Li2CuBi (Heusler): pressure required for a target density

We seek the pressure at which the density of Li2CuBi (Heusler) reaches 7.051 g/cm³ within 0.090 g/cm³, using calculations with WC in GPAW 26.7.0. Calculations are available only at 0, 4, 8, 12 and 16 GPa.

At 4 GPa, the first run yields 7.654 g/cm³. Because pressure raises the density, a value that is too high calls for 0 GPa. This gives 7.100 g/cm³. This meets the target within tolerance, which ends the search.